### Finding the biaxial strain in the (110) plane that gives SrCaTa2O6 (I-42m) the wanted density

Using PBEsol in the unnamed plane-wave code, I search for the biaxial strain in the (110) plane at which the density of SrCaTa2O6 (I-42m) equals 7.57 g/cm³, within 0.03 g/cm³. For this question, I am limited to -1.5, 0, +1.5 and +3 %.

A run at 0 % comes first, and it yields 7.73 g/cm³.

My result is too high at this point. Since stretching a crystal usually lowers its density, the next setting should be +1.5 %. It gives 7.55 g/cm³. With this I have reached 7.57 g/cm³ within the tolerance, after two runs in all.